## Screening crystals that contain barium for a target density of states near the Fermi level

We searched among 10 crystals that contain barium for one with a density of states near the Fermi level of 0.706 states/eV per atom, within 0.020 states/eV per atom, calculating the density of states near the Fermi level with PBE+D3 in CP2K 2026.2 for one candidate at a time.

The table below lists the mean nearest-neighbour distance of each candidate, as known from earlier calculations.

\begin{tabular}{lrr}
\hline
candidate & structure & mean nearest-neighbour distance (Å) \\
\hline
BaTl2 & P6/mmm & 3.34 \\
BaLi2 & P6/mmm & 3.36 \\
BaSi2 & CdI2 type & 2.72 \\
BaC2 & P6/mmm & 2.15 \\
BaAu2 & P6/mmm & 3.03 \\
BaHg & CsCl type & 3.59 \\
Ba2CuHgO4 & P4/mmm & 2.18 \\
BaCd2S3 & Cmmm & 2.66 \\
BaAl4 & I4/mmm & 2.85 \\
Ba3Al2Si2 & Immm & 2.95 \\
\hline
\end{tabular}

Since earlier results for crystals that contain barium show that a higher density of states near the Fermi level is mostly found where the mean nearest-neighbour distance is larger, the search was directed accordingly. For the first candidate, BaAl4, we obtain a density of states near the Fermi level of 0.258 states/eV per atom. As the value lies below the target, the search continued with BaHg, which has a larger mean nearest-neighbour distance of 3.59 Å and gives 0.702 states/eV per atom. This candidate is accordingly the crystal in question, which brought the search to an end.